**Finding the biaxial strain in the (110) plane that gives CaCoAgAs2 (I-4m2) a target volume per atom**

The target here is a volume per atom of 18.81 Å³ for CaCoAgAs2 (I-4m2), accepted within 0.01 Å³. Runs at different values of the biaxial strain in the (110) plane are calculated with PET-OMat-S in UPET 0.3.1 until one meets it. No run can be made at settings other than -2.25, -1.5, -0.75 and 0 %.

Starting at 0 %, the calculation returns 19.02 Å³. A result that is too high can be corrected with a known relation, namely that stretching a crystal usually gives it more volume. Following it, the search continues at −1.5 %, which gives 18.80 Å³. The search is complete after two runs, because this value is within the tolerance.